The task is to find, among 10 crystals that contain tin, one whose maximum zone-centre phonon frequency without LO shift equals 755 cm⁻¹ to within 20 cm⁻¹. Candidates are calculated one after another with PBE, using the unnamed code.

Each candidate's mean nearest-neighbour distance is known from earlier work of this kind and is shown in the following table.

| candidate | mean nearest-neighbour distance (Å) |
|---|---|
| La2NiSnO6 (P2_1/c) | 2.1565 |
| TiTa2SnO8 (I-42m) | 1.9489 |
| YScSn (I4/mmm) | 3.1060 |
| GeSn2C (R3m) | 2.3483 |
| Si2Ge3Sn (I-4m2) | 2.4820 |
| Ba4TlCdSn2 (R-3m) | 3.6696 |
| CuAg5Sn2 (Pmm2) | 2.9188 |
| Si3Ge2SnN8 (Pm) | 1.7869 |
| Sn7C (P-43m) | 2.5291 |
| SiSn11 (Cm) | 2.7970 |

Among crystals that contain tin, previous calculations indicate that a larger mean nearest-neighbour distance usually goes with a lower maximum zone-centre phonon frequency without LO shift. This trend informs which candidate to examine next. For Si2Ge3Sn, the first crystal examined, the result is 374 cm⁻¹. The result falls short of the target, and the search turns to a smaller mean nearest-neighbour distance. The choice is Si3Ge2SnN8, at 1.7869 Å, which yields 1011 cm⁻¹. Linear estimation gives a mean nearest-neighbour distance of about 2.0662 Å for the target. Among the candidates left, La2NiSnO6 lies nearest at 2.1565 Å, and its result is 575 cm⁻¹. A linear estimate from the last two results gives a mean nearest-neighbour distance of about 2.0039 Å. TiTa2SnO8 is nearest among those left. Its mean nearest-neighbour distance is 1.9489 Å, and it gives 764 cm⁻¹. This crystal is therefore the one sought, and the search ends here.